I looked for the pressure at which the volume per atom of Al8Sb3As4N (P3m1) hits 22.959 Å³ (tolerance 0.030 Å³), using PBEsol in VASP 6.6.1. Runs are only available at 0, 0.5, 1 and 1.5 GPa.

First run at 0 GPa, result 23.483 Å³. Pressure lowers the volume per atom. With the current value too high, that points to 0.5 GPa, and the run there gives 23.309 Å³.

A straight line through the last two runs reaches the target at about 1.51 GPa. The nearest available setting is 1.5 GPa, which gives 22.979 Å³. That is within the tolerance, so the search stops here.

The table lists every run from above in the order it was made.

```
pressure (GPa)	volume per atom (Å³)
0	23.483
0.5	23.309
1.5	22.979
```